AlGa2SbAs2 (Cm), band gap. Want 1.30 eV, within 0.01 eV. Will scan biaxial strain in the (001) plane. HSE06@PBE calculations in GPAW 26.7.0. Geometry came from an earlier relaxation with r2SCAN, not with the method used here. We can compute at -2, -1, 0, +1 and +2 % and at no other settings.

First run at 0 %: 1.25 eV. Under the target. A second setting is needed, +2 %. Result is 1.08 eV. By a straight line through the last two points, the target lies at about -0.6 %. The run at -1 %, the closest setting available, gives 1.30 eV. This is within the tolerance of the target. The search ends.